## Searching crystals that contain niobium for a target Young's modulus

There are 9 crystals that contain niobium to choose from. We want one with a Young's modulus of 301.8 GPa, give or take 20.0 GPa. Each candidate is calculated in turn with PET-MAD-S 1.6 in UPET.

Past calculations have worked out the formation energy for each of these crystals. The table below collects them.

```json
[
  {"candidate": "Ta2Nb4AsP5 (Cm)", "formation energy (eV/atom)": -1.025},
  {"candidate": "Zr3Nb3C2N4 (P4mm)", "formation energy (eV/atom)": -1.395},
  {"candidate": "Ta3Nb (P4/mmm)", "formation energy (eV/atom)": -0.003},
  {"candidate": "TiNb2MoN4 (P3m1)", "formation energy (eV/atom)": -1.198},
  {"candidate": "NbVN2 (Pmm2)", "formation energy (eV/atom)": -1.316},
  {"candidate": "Nb2V2CN3 (Cmmm)", "formation energy (eV/atom)": -1.034},
  {"candidate": "Ta2NbN3 (P-6m2)", "formation energy (eV/atom)": -1.358},
  {"candidate": "Zr3Nb3Ga2 (Pmm2)", "formation energy (eV/atom)": -0.264},
  {"candidate": "HfNbN2 (Pmm2)", "formation energy (eV/atom)": -1.520}
]
```

Earlier results give a useful hint, at least for crystals that contain niobium. The formation energies and Young's moduli mostly move in opposite directions. So a candidate with a higher formation energy likely has a lower Young's modulus.

For TiNb2MoN4, the first candidate, the Young's modulus is 439.5 GPa. Too high. Ta2Nb4AsP5 has a higher formation energy, namely −1.025 eV/atom, so it comes next. It gives 245.9 GPa. A linear estimate points to a formation energy near −1.075 eV/atom. The nearest remaining candidate is Nb2V2CN3, with −1.034 eV/atom. Its result is 314.5 GPa. The result is within the tolerance of the target value. This crystal is the answer.